### Identification of a crystal with a specified minimum direct gap among sheets that contain silicon

It is asked which of 8 sheets that contain silicon has a minimum direct gap of 1.520 eV, within 0.050 eV. The minimum direct gap is calculated with PBE+D3(BJ) in VASP for one candidate at a time.

From earlier calculations, the mean nearest-neighbour distance is known for each of the candidates. The table below gives these values.

| candidate | form | mean nearest-neighbour distance (Å) |
|---|---|---|
| SiP | 2 layers | 2.26 |
| PtSiTeSe2S | single layer | 2.43 |
| SiS2 | 3 layers | 2.15 |
| SiSeS | turned 180°, Se over Si | 2.37 |
| Mg2SiSe6S | single layer | 2.33 |
| SiPbN2 | single layer | 1.89 |
| SiPbAs2 | single layer | 2.46 |
| Si3As2O9 | single layer | 1.66 |

In earlier results for sheets that contain silicon, the minimum direct gap mostly falls as the mean nearest-neighbour distance rises, a larger mean nearest-neighbour distance going with a smaller minimum direct gap. This trend guides the selection. The first candidate is PtSiTeSe2S, for which a minimum direct gap of 1.075 eV is obtained. Since the value falls short of the target, a candidate with a smaller mean nearest-neighbour distance is chosen, namely Mg2SiSe6S (2.33 Å). The calculation yields 0.792 eV. The result obtained for Mg2SiSe6S does not follow the expected trend and moves away from the target. Hence the mean nearest-neighbour distance is not all that counts, and additional candidates are calculated. Since the value falls short of the target, a candidate with a smaller mean nearest-neighbour distance is chosen, namely SiS2 (2.15 Å). The calculation yields 2.003 eV. If the last two results are joined by a straight line, the target corresponds to a mean nearest-neighbour distance of about 2.22 Å. Among the remaining crystals, SiP, at 2.26 Å, lies nearest. It yields 1.496 eV. The result lies within the tolerance of the target, so this is the crystal that was looked for, and the search is concluded after four runs.